This part looks for the biaxial strain in the (0001) plane that gives Nb3SnPb2O9 (P-3m1) an in-plane stress of 1.3 GPa, within 0.2 GPa. All runs use r2SCAN in the unnamed plane-wave code. The workflow supports runs at -1.6, -0.8, +0.8 and +1.6 % and at no other settings.

Our first run is at -0.8 % and gives -0.5 GPa. With the value too low at this point, the physics helps: more stretching needs more tensile stress. Following that, the next setting is +1.6 %, which gave 2.0 GPa. Drawing a straight line through the last two results puts the target at about +0.93 %. We run at +0.8 %, the closest setting available, and get 0.9 GPa. Between +0.8 % and +1.6 % the result crosses the target of 1.3 GPa, but there is no setting between them to try, and neither result is within the tolerance. The best we have is +0.8 %, at 0.9 GPa. A linear estimate puts the crossing near +1.09 %.

To keep things easy to follow, all runs are collected below in the order they were done.

| strain (%) | in-plane stress (GPa) |
|---|---|
| -0.8 | -0.5 |
| 1.6 | 2.0 |
| 0.8 | 0.9 |